# Search over share of Ge replaced by Si for a given lattice parameter a in Ge3N4 (I-43d)

Calculations with PBEsol in VASP serve to determine the share of Ge replaced by Si at which Ge3N4 (I-43d) reaches a lattice parameter a of 6.62 Å, within 0.02 Å. Calculations can be carried out only at the following settings: 0, 16.7, 50, 83.3 and 100 %.

The search starts at 100 %, which gives 6.46 Å. Because the opening run used the extreme setting and fell short of the target, the remaining options all lie on one side of it. Next in line is 50 %, with a result of 6.63 Å. Here the result falls within the tolerance, which concludes the search.